At which pressure does the lattice parameter c of PdPtSiGe (Pm) reach 6.00 Å, to within 0.01 Å? Calculations with PET-OMat-S in UPET answer this. Runs are possible only at 0, 2.5, 5 and 10 GPa.

A first run is made at 0 GPa. It gives 6.12 Å. The value so far is too high. Since pressure usually shortens the lattice parameters, the next setting is 2.5 GPa, on the side this points to. It gives 6.09 Å.

Drawing a straight line through the last two results puts the target near 10.0 GPa. At 10 GPa, the nearest available, the value is 6.01 Å. That is within the tolerance, so the search ends here.